Calculations with mBJ in VASP 6.6.1 determine at which biaxial strain in the (100) plane the minimum direct gap of LaYV2O8 (I-4) reaches 3.538 eV within 0.005 eV. Prior to these calculations, the structures were relaxed with r2SCAN. Computations were restricted to -3, -2, -1 and 0 %.

At 0 %, the first run yields 3.645 eV. With the first run at an end of the range and its value too high, the remaining candidates all lie on one side. -1 % comes next and yields 3.618 eV. The last step went the right way but not far enough, so the next run is at -3 %, further on. It gives 3.538 eV. This is within tolerance of the target, and the search ends.